Calculations with PET-OMat-S in UPET 0.3.1 locate the pressure that brings the density of Ba2Na2H3F3 (P-4m2) to 4.268 g/cm³, within 0.040 g/cm³. Results are available solely for 0, 3, 6 and 12 GPa.

A first calculation at 0 GPa yields 4.019 g/cm³.

With the current value too low, the search moves to 6 GPa, because pressure raises the density. This setting gives 4.515 g/cm³.

A straight line through the last two runs reaches the target at about 3.0 GPa, and the nearest available setting, 3 GPa, gives 4.295 g/cm³.

This meets the target within the tolerance and concludes the search.